## Search for the biaxial strain in the (010) plane that yields a target strain normal to the plane in In3Ag3SnSb (Pm)

A target strain normal to the plane of −3.36 % for In3Ag3SnSb (Pm), within 0.30 %, is approached by varying the biaxial strain in the (010) plane, with each run computed using PET-OMAD-S in UPET 0.3.1. Runs could be performed at -2.4, -1.2, +1.2 and +2.4 % only.

A value of 3.22 % results from the initial calculation at −2.4 %. Because a crystal that is stretched in a plane usually gets thinner across it and the current value was too high, +1.2 % was chosen for the next run, giving −1.69 %. A straight line through the last two runs reaches the target at about +2.4 %. The nearest available setting, +2.4 %, gives −3.43 %. This result is within the tolerance, so the search was concluded.

The runs are summarized below in chronological order.

<table>
<tr><th>strain (%)</th><th>normal strain (%)</th></tr>
<tr><td>−2.4</td><td>3.22</td></tr>
<tr><td>1.2</td><td>−1.69</td></tr>
<tr><td>2.4</td><td>−3.43</td></tr>
</table>